What we want is the biaxial strain in the (11-20) plane at which Ti4HgPbC2 (P-6m2) has a density of 8.69 g/cm³, give or take 0.01 g/cm³. To find it, we run PBEsol calculations in the unnamed code. Before guessing, remember that the setting can only be -1, -0.5, 0, +0.5 and +1 %, because those are the runs we are able to do.

Starting with -0.5 %, the result is 8.82 g/cm³. Here is the reasoning. The value is too high, and stretching a crystal usually lowers its density. Following that, we pick 0 % and get 8.76 g/cm³. A linear estimate from the last two runs points to about +0.58 %. Taking the nearest available setting, +0.5 %, we get 8.69 g/cm³. Here the result is inside the tolerance, and the search is done after three runs.